### A screen of crystals of four elements by transverse speed of sound

Which of 13 crystals of four elements had a transverse speed of sound of 5.630 km/s, within 0.070 km/s? The transverse speed of sound was calculated for one candidate at a time with PET-OMat-S in UPET.

The volume per atom of the candidates had been calculated before, and the values appear in the table below.

| candidate | volume per atom (Å³) |
|---|---|
| Ge6Te2Se3S (C2/m) | 24.1 |
| AlGaSbP (Pmm2) | 25.2 |
| ScNi2RuO6 (R3) | 10.9 |
| Mg2CrMoN4 (P-6m2) | 9.3 |
| Cd6TeSeS4 (P3m1) | 28.3 |
| Al4Ni2AgRu (R-3m) | 13.5 |
| Hf4TeSe2S5 (Cm) | 25.1 |
| NaLaPI (P4/mmm) | 30.4 |
| MnFeCo9Pt (P3m1) | 11.6 |
| In8SbAs2P5 (R3m) | 28.4 |
| Zn3Hg2Se3S2 (R3m) | 24.9 |
| CeNi2SiGe (I4mm) | 16.1 |
| Co2Ni2RuSi10 (R3m) | 13.4 |

Earlier results for crystals of four elements showed that those with a larger volume per atom mostly had a lower transverse speed of sound, and this guided the choice.

Hf4TeSe2S5 was calculated first. Its transverse speed of sound came to 2.000 km/s. The result fell short, so a crystal with a smaller volume per atom came next. Mg2CrMoN4, at 9.3 Å³, gave 5.595 km/s. That was close enough to 5.630 km/s, so this crystal was the one the search had been looking for. It took two runs.